Calculations with HSE06 in VASP 6.6.1 are used to determine the biaxial strain in its plane at which WMoSe4 (single layer) has an electron affinity of 3.58 eV, within 0.01 eV. The geometries come from an earlier relaxation with PBEsol. Calculations are available only at -0.5, 0, +0.5 and +1 %, so the question can be answered only for these settings.

At 0 %, the initial calculation yields 3.51 eV. This is below the target, and a single run does not show in which direction to move, so a second run is made at +0.5 %. It gives 3.58 eV. The result is close enough to the target value of 3.58 eV, so the search ends after two runs.